## Identification of a crystal with a given band gap from among crystals that contain molybdenum

From 8 crystals that contain molybdenum, a crystal is to be identified whose band gap is 2.422 eV, within 0.100 eV. The band gap is obtained one candidate at a time from PBEsol+U calculations in VASP. The crystal structures had been relaxed with r2SCAN before these calculations.

The candidates are listed below together with their known mean atomic mass.

| candidate | structure | mean atomic mass (u) |
|---|---|---|
| TaV2MoO6 | R3 | 47 |
| Na4WMoO8 | F-43m | 36 |
| TaVMoO8 | Cm | 41 |
| HfTiMo2O8 | P2/m | 46 |
| Zn6WMoN8 | Pm | 49 |
| Zn3MoN4 | Pmn2_1 | 44 |
| La2MoO2 | I4/mmm | 81 |
| Sr2WMoO6 | Fm-3m | 55 |

Among crystals that contain molybdenum, the band gap has in earlier results mostly fallen as the mean atomic mass rises, and the search is guided accordingly. The search begins with Na4WMoO8. Its band gap is calculated to be 4.767 eV. As the value exceeds the target, the next candidate should have a higher mean atomic mass. This is Zn6WMoN8, at 49 u, which gives 2.400 eV. This lies within the tolerance, and the crystal is accordingly the one sought.